To find the volume per atom at which Mg (bcc) has a pressure of 2.9 GPa (within 0.4 GPa), calculations were run with revPBE using VASP. Within this data set, results can only be looked up at 20.723, 21.665, 22.605 and 25.432 Å³.

Starting at 20.723 Å³, the calculation gives 5.4 GPa. So far the value is too high. It is known that a smaller volume means a higher pressure. This points to 22.605 Å³ as the next setting, and the run there gives 1.3 GPa. Following a straight line through the two most recent runs, the target would be met at roughly 21.87 Å³. At 21.665 Å³, the nearest setting, the result is 3.1 GPa. That lies close enough to the target of 2.9 GPa, so no further runs are needed.